Finding the biaxial strain in the (001) plane that gives KHf2BiO6 (Amm2) a chosen density

In this part I wanted to find out at which biaxial strain in the (001) plane the density of KHf2BiO6 (Amm2) reaches 8.20 g/cm³, within 0.01 g/cm³. To answer this I ran calculations with PET-OMAD-S in UPET. The settings available to me were 0, +0.8, +1.6 and +2.4 %, and no others.

For a starting point I chose +0.8 %. This gave 8.27 g/cm³. Because stretching a crystal usually lowers its density, and my value was too high, I tried +1.6 % next and obtained 8.20 g/cm³. That is close enough to the target of 8.20 g/cm³, and the search ended after two runs.